Which of the crystals of four elements has the wanted mean nearest-neighbour distance

Which of 13 crystals of four elements has a mean nearest-neighbour distance of 2.64 Å, within 0.03 Å? Candidates are calculated one by one with PET-OMAD-S in UPET 0.3.1.

The mean atomic mass is already known for every candidate:

| candidate | mean atomic mass (u) |
|---|---|
| CdPb2SeS2 (P-3m1) | 111.7 |
| AlGaSbP (P222_1) | 62.4 |
| Sr2NbInO6 (Fm-3m) | 47.9 |
| Ga2In4Sb3As3 (Cm) | 99.1 |
| YAl2InN4 (P-42m) | 39.2 |
| TaNbSi2Ge2 (Cm) | 79.2 |
| Li2BiSbO4 (Pmma) | 51.1 |
| Ta2NbSi3C6 (P3m1) | 50.9 |
| Sr2TiSnO6 (P4/mmm) | 43.8 |
| YSc2In3N6 (P3m1) | 50.6 |
| SrZn2SbP (P3m1) | 74.2 |
| Ba3MgNb2O9 (P-3m1) | 51.1 |
| Zr2HfCN2 (C2) | 66.8 |

For crystals of four elements, a higher mean atomic mass has mostly come with a larger mean nearest-neighbour distance in earlier results, and the choice uses this. Starting with TaNbSi2Ge2 gives 2.68 Å. The last result is above the target, so the search moves to a lower mean atomic mass. SrZn2SbP, with 74.2 u, gives 2.63 Å. The search ends here, after two runs. This crystal is the one sought.